For CoNiSiGe (P2_1), the strain along [100] under uniaxial stress that gives a volume per atom of 12.035 Å³, within 0.008 Å³, is sought with PET-OMat-S calculations in UPET. The search is limited to runs at -2.4, -1.2, 0, +1.2 and +2.4 %.

Run one: 0 %, with 11.953 Å³. The value so far is too low. Since stretching a crystal usually gives it more volume, the next run uses +2.4 %, which gives 12.038 Å³. That meets the target of 12.035 Å³ within tolerance. The search stops here, after two runs.